At which biaxial strain in the (001) plane does the strain normal to the plane of Al5Cu3Pt2 (P4/mmm) reach -1.10 %, within 0.20 %? We answer this with r2SCAN calculations in the unnamed code. Runs can be carried out at -1.5, -0.75, +0.75 and +1.5 % but not in between or beyond these settings.

The first run, at +1.5 %, gives -1.67 %. It is well established that a crystal that is stretched in a plane usually gets thinner across it. With the current value too low, the sensible next choice is +0.75 %, and it yields -0.77 %. Settings +0.75 % and +1.5 % are neighbours, and the target of -1.10 % lies between their results. Both are outside the tolerance, so the search ends here without success. Of the two, +0.75 % is closer, at -0.77 %. Joining the two results with a straight line suggests the target would be reached at about +1.03 %.